Suppose we want the volume per atom of MgVAsO6 (Cm) to be 12.39 Å³, give or take 0.01 Å³. What strain along [001] under uniaxial stress is needed? Calculations with PET-MAD-S 1.6, using UPET, will tell us. You cannot pick any setting you like, though. A run can be carried out at -0.75, 0, +0.75 and +1.5 % only.

We begin at 0 %, which gives 12.35 Å³. With the value currently too low, we can use the fact that stretching a crystal usually gives it more volume. This points us to +1.5 %, which gives 12.44 Å³.

A linear estimate from the last two runs points to about +0.67 %. The nearest setting we can use is +0.75 %, and it gives 12.39 Å³. This is near enough to 12.39 Å³, so we stop after three runs.